# Selecting among crystals that contain oxygen by density

The search asks which of 13 crystals that contain oxygen has a density of 4.031 g/cm³, within 0.200 g/cm³. The density is calculated with PET-OMAD-S+D3(BJ) in UPET, one candidate at a time. Each candidate's mean atomic mass was already known, and these values are collected below.

| candidate | structure | mean atomic mass (u) |
|---|---|---|
| H2SeO3 | P1 | 21 |
| Sr2ZrHfO6 | Fm-3m | 54 |
| La2Ti2O7 | Fd-3m | 44 |
| BaSnO3 | cubic perovskite | 61 |
| Mg6ZnO7 | R-3m | 23 |
| NaAgO | I4/mmm | 49 |
| HfO2 | rutile | 70 |
| Mg3ZnO4 | P4/mmm | 25 |
| Na2CaV4O12 | P4/nbm | 25 |
| Li2BiAsO6 | R3 | 39 |
| Li2VBiO6 | R3 | 37 |
| Ba2SnO4 | I4/mmm | 65 |
| SnSiO4 | Pmn2_1 | 35 |

Earlier results for crystals that contain oxygen show that those with a higher mean atomic mass mostly have a higher density, and this guided the choice of candidates.

The first candidate is Mg3ZnO4, which gives 4.542 g/cm³. Since the value lies above the target, the search moves to a lower mean atomic mass and takes H2SeO3 (21 u), which yields 3.384 g/cm³. From a straight line through the previous two points, the target should correspond to a mean atomic mass of about 23 u. The candidate nearest to this is Mg6ZnO7, with 23 u, which gives 4.169 g/cm³. This crystal is the one that was looked for, and the search stopped here.